## Finding the strain along [0001] under uniaxial stress at which Al2GaP3 (P3m1) reaches a wanted transverse strain

For Al2GaP3 (P3m1), we ask which strain along [0001] under uniaxial stress gives a transverse strain of 0.18 %, with a tolerance of 0.03 %, and answer it with PBEsol runs in VASP. Runs can be performed at -1.6, -0.8, +0.8 and +1.6 %, but not at any intermediate setting.

We start at −1.6 %, which gives 0.35 %.

The result so far is too high. Since a crystal that is stretched in one direction usually shrinks across it, we move to −0.8 %, which gives 0.17 %.

That result meets the target of 0.18 % within the tolerance, and we stop after two runs.